The aim is to find the share of N replaced by C at which the lattice parameter a of TaMoN2 (P-3m1) reaches 2.9237 Å, within 0.0030 Å. Calculations with PET-MAD-S 1.6 in UPET are used to answer this. Calculations are available only at the settings 0, 5.56, 12.5 and 25 %.

At 0 %, the first calculation yields 2.8806 Å. The result of the first run, made at an end of the range, is too low. Only settings on one side are left, and 5.56 % comes next, giving 2.8947 Å. A linear estimate from the last two results places the target near 17.0 %. The closest setting that can be used is 12.5 %, and it yields 2.9244 Å. That result is within the tolerance, and the search is complete after three runs.